Among 9 crystals that contain germanium, one is sought with a minimum direct gap of 1.552 eV, within 0.100 eV. Since each minimum direct gap must be calculated with PBE in SIESTA, the candidates are taken one by one. The mean nearest-neighbour distance of each candidate is known from earlier calculations and is listed in the following table.

\begin{tabular}{lrr}
\hline
candidate & structure & mean nearest-neighbour distance (Å) \\
\hline
ZrGe3O8 & C222 & 1.9534 \\
GeO2 & P6\_3/mmc & 1.7502 \\
SiGeO4 & Cmmm & 1.8323 \\
Si3GeO8 & Pmmm & 1.8052 \\
GeO2 & P6\_322 & 1.7701 \\
Sc2GeTe3Se & Imm2 & 2.8348 \\
Hf3GeO8 & R-3 & 2.0030 \\
Ge6SnTe6Se & Cm & 2.8510 \\
ZnGeN2 & R-3m & 2.1141 \\
\hline
\end{tabular}

Earlier results for crystals that contain germanium show that those with a larger mean nearest-neighbour distance mostly have a smaller minimum direct gap. This guides the choice of the next candidate. Starting with Hf3GeO8, the minimum direct gap is found to be 3.495 eV. Too high. We move to a larger mean nearest-neighbour distance and take Sc2GeTe3Se, whose mean nearest-neighbour distance is 2.8348 Å. The result is 0.311 eV. Since the value lies below the target, ZnGeN2 (R-3m) follows, with its smaller mean nearest-neighbour distance of 2.1141 Å. It yields 0.840 eV. After three runs, the search ends without a match. The results so far, together with the rule that guided the search, place the wanted crystal at a mean nearest-neighbour distance between 2.0030 Å and 2.1141 Å, yet none of the remaining candidates falls within that interval. The closest result was obtained for ZnGeN2 (R-3m), at 0.840 eV.